## Target work function of CoNiAs2 (Pnnm) and the corresponding thickness of a film with (001) faces

A work function of 4.952 eV, within 0.007 eV, was sought for CoNiAs2 (Pnnm) by varying the thickness of a film with (001) faces. All runs were performed with PBEsol in Quantum ESPRESSO. Relaxation of the crystal structures had been carried out with PBE before these calculations. Runs are restricted to the settings 3.6, 5.4, 7.2 and 9.1 Å.

The first run, at 7.2 Å, gave 5.042 eV. The result exceeds the target. Since one run cannot indicate the direction, a further run was made at 3.6 Å, which yielded 4.917 eV. Since the target falls between the values obtained at 3.6 Å and 7.2 Å, the next run was placed at 5.4 Å, giving 4.949 eV. This result is within the tolerance, so the search was concluded.